The biaxial strain in the (0001) plane required for a target strain normal to the plane in Au5Sn (R32)

The aim was to find the biaxial strain in the (0001) plane for which the strain normal to the plane of Au5Sn (R32) equals -1.074 % within 0.200 %. All runs used PET-OMat-S in UPET. Calculations are available only at the following settings: -1.5, -0.75, +0.75 and +1.5 %.

We began at -0.75 %, which yields 1.115 %. Because a crystal that is stretched in a plane usually gets thinner across it, a value that is too high indicates on which side the target lies. The next run was therefore made at +1.5 % and yielded -2.088 %. Drawing a straight line through the two most recent runs gives an estimate of about +0.79 %. The nearest setting available is +0.75 %, which yields -1.052 %. This lies within the tolerance of the target value, and the search therefore stops here.